I looked for the biaxial strain in the (0001) plane at which ZnCdO2 (P3m1) has a volume per atom of 14.55 Å³, within 0.02 Å³. The runs used r2SCAN in VASP 6.6.1. The calculations can only be done at 0, +1.5, +3 and +4.5 %, so those are the values to pick from.

First I tried 0 %. The result was 14.07 Å³. The value so far is too low. We know that stretching a crystal usually gives it more volume. So I tried +3 % next. It gives 14.43 Å³.

From the last two runs, a linear estimate gives roughly +4.0 %. So I ran +4.5 %, the nearest setting. That gave 14.55 Å³. This lies within the tolerance of the target. The search took three runs.